Adjusting the biaxial strain in its plane until Sc2PICl2 (single layer) has the wanted film height

The question is at which biaxial strain in its plane the film height of Sc2PICl2 (single layer) reaches 8.985 Å, within 0.030 Å. I answer it with PET-OMat-S calculations in UPET. I can run the calculations at -3, -1.5, 0, +1.5 and +3 % and at no other settings.

The first run, at +3 %, gives 8.544 Å.

A value below the target came from the very first run, which used an extreme setting. Only the settings on the opposite side are left, and 0 % is tried next, giving 8.811 Å.

The linear estimate from the last two runs puts the target at about -2.0 %. At -1.5 %, the closest setting I can use, the value is 8.933 Å.

Since the last step goes the right way without getting there, I try -3 %, further on, and get 9.059 Å.

Although 8.985 Å falls between the results for the neighbouring settings -3 % and -1.5 %, neither of them comes within the tolerance, so the search ends without a match. Of the two, -1.5 % comes closest with 8.933 Å, and interpolating linearly between them puts the target near -2.1 %.